Which biaxial strain in the (001) plane gives Pd (fcc) a volume per atom of 14.626 Å³, within 0.010 Å³? Each run is an MEAM calculation in LAMMPS. Runs are limited to -3, -2, -1 and 0 %.

The first run, at 0 %, gives 14.706 Å³. The last result is too high, and stretching a crystal usually gives it more volume. The next run therefore uses -1 % and gives 14.630 Å³. This meets the target within the tolerance, and no further runs are needed.